I want to know at what strain along [001] under uniaxial stress the mean nearest-neighbour distance of Ti3AlN (Pm-3m) comes to 2.220 Å, within 0.001 Å, and I determine this from r2SCAN-L calculations run in VASP. For this check, calculations are possible at 0, +1.2, +2.4 and +3.6 % only, and I cannot add intermediate settings.

Starting point: 0 %, with a result of 2.227 Å. The first run was at the end of the setting range, and its value was too high. With only one direction left, I moved to +1.2 %, which gave 2.220 Å. This is close enough to the target of 2.220 Å, and the search ends after two runs.